Formation energy of crystals of space group C2/c: search for a target value

This search looked among 11 crystals of space group C2/c for one with a formation energy of -1.617 eV/atom, within 0.100 eV/atom, calculating one candidate after another with LDA in VASP. For each candidate the mean nearest-neighbour distance was known from earlier calculations, as listed in the following table.

| candidate | mean nearest-neighbour distance (Å) |
|---|---|
| Pb2SeS | 2.9555 |
| RhRu2 | 2.6194 |
| CaCdSi2O6 | 1.7384 |
| MgSiO3 | 1.6926 |
| Ni4B3 | 1.9541 |
| CaZnSi2O6 | 1.7261 |
| AgS | 2.4008 |
| CoRu2 | 2.5214 |
| Li2TaNbO6 | 1.9690 |
| K2Sn2Se5 | 2.6988 |
| IrRu2 | 2.6345 |

For crystals of space group C2/c, a larger mean nearest-neighbour distance had mostly gone with a higher formation energy in earlier results, and this was used to decide which candidate to try. The first candidate was MgSiO3, with a formation energy of -3.202 eV/atom. Too low, so the search moved to a larger mean nearest-neighbour distance, choosing AgS at 2.4008 Å. It gave -0.083 eV/atom. A linear estimate from the last two results pointed to a mean nearest-neighbour distance of about 2.0525 Å. The nearest remaining candidate was Li2TaNbO6 (1.9690 Å), which gave -2.935 eV/atom. No untried candidate was found with a mean nearest-neighbour distance between 1.9690 Å and 2.4008 Å, the range in which the results and the search rule placed the wanted crystal. The nearest value recorded was -2.935 eV/atom, for Li2TaNbO6. The search was closed at that point.